Sought: a crystal, out of 13 crystals that contain chromium, whose volume per atom is within 0.700 Å³ of 12.350 Å³. Method: r2SCAN+rVV10. Program: the unnamed code. One candidate per run.

For all candidates the mean atomic mass is available in advance, as listed below.

```
candidate,mean atomic mass (u)
Nb2Cr3Mo (R-3m),72.96
CrTe2 (P-3m1),102.40
CrIn2F4 (I4/mmm),51.09
Cr3RuCN3 (P3m1),38.89
TaCrC2 (P4/mmm),64.24
CrN (I4/mmm),33.00
Cr3Fe3Ir2 (P-6m2),88.50
CrF2 (P2_1/c),30.00
CrCuBr4 (P2/m),72.53
Cr2CdS4 (spinel),49.23
CrBr3 (R-3),72.93
VCrP2Se8 (C2),66.39
Cr2WMoSi8 (P-1),50.71
```

Trend for crystals that contain chromium from earlier results: higher mean atomic mass, mostly larger volume per atom. The search follows this trend. The first candidate is CrCuBr4. Its volume per atom comes out as 24.213 Å³. The value is above the target. The next candidate, CrF2, has a lower mean atomic mass (30.00 u) and gives 12.787 Å³. With a deviation from 12.350 Å³ inside the tolerance, this crystal is the one sought.